# Search over biaxial strain in the (001) plane for a given strain normal to the plane in SiGe (Imm2)

This section looks for the biaxial strain in the (001) plane at which the strain normal to the plane of SiGe (Imm2) is -0.564 %, within 0.100 %. All runs use Tersoff in LAMMPS 22 Jul 2025. The accessible settings are limited to -2, -1, +1 and +2 %, and no intermediate values can be run.

The search starts at -2 %, which gives 1.199 %. At this stage the value is too high. Given that a crystal that is stretched in a plane usually gets thinner across it, -1 % is the setting to try next, and it gives 0.587 %.

From a linear estimate through the last two runs, the target lies near +0.9 %. The run at +1 %, the closest available, gives -0.562 %. This meets the target of -0.564 % within the tolerance, and no further runs are needed after three runs.